Candidates from a set of 11 crystals that contain lead are calculated one at a time with vdW-DF-cx in SIESTA 5.4.2, until one shows a formation energy of -2.75 eV/atom within 0.10 eV/atom.

For each candidate, the volume per atom is known from earlier calculations and appears in the table below.

\begin{tabular}{lrr}
\hline
candidate & structure & volume per atom (Å³) \\
\hline
ZrSnPb2O6 & I4mm & 14.30 \\
TaPb2BiO6 & Pmm2 & 16.87 \\
PbZrO3 & Amm2 & 14.57 \\
In4SiPb & R3m & 27.41 \\
HfPbN2 & P4/nmm & 16.10 \\
CdSnPbH2 & P3m1 & 18.86 \\
Zr10AlSnPb6 & P-31m & 22.36 \\
CoPb2TeSe2 & P3m1 & 24.47 \\
GePb4C3 & P3m1 & 22.23 \\
PbZrO3 & cubic perovskite & 14.37 \\
GePb4C & P3m1 & 27.38 \\
\hline
\end{tabular}

Earlier results for crystals that contain lead show that those with a larger volume per atom mostly have a higher formation energy, and this trend guides the choice among the candidates.

For In4SiPb, the first candidate, we obtain a formation energy of 0.19 eV/atom. The value exceeds the target, and we choose TaPb2BiO6, whose volume per atom is smaller at 16.87 Å³. It gives -1.83 eV/atom. To bring the value down, we select PbZrO3 (cubic perovskite), whose volume per atom of 14.37 Å³ is smaller, and obtain -2.68 eV/atom. This crystal is the one sought, and the search ends.